We ask at which pressure the volume per atom of TiSiO4 (F-43m) reaches 19.66 Å³, within 0.05 Å³, and answer with rigid-ion Morse calculations in LAMMPS. The answer has to come from a fixed set of settings, because runs are possible only at 0, 2, 4 and 6 GPa.

At 0 GPa, our first run yields 20.02 Å³. The value so far is too high. Since pressure lowers the volume per atom, we move to 4 GPa, which gives 19.34 Å³. If we draw a straight line through the last two results, it hits the target near 2.1 GPa. At 2 GPa, the nearest setting, we obtain 19.67 Å³. This is within the tolerance, so the search stops here.

The following table gathers each of these runs in the sequence we performed them.

| pressure (GPa) | volume per atom (Å³) |
|---|---|
| 0 | 20.02 |
| 4 | 19.34 |
| 2 | 19.67 |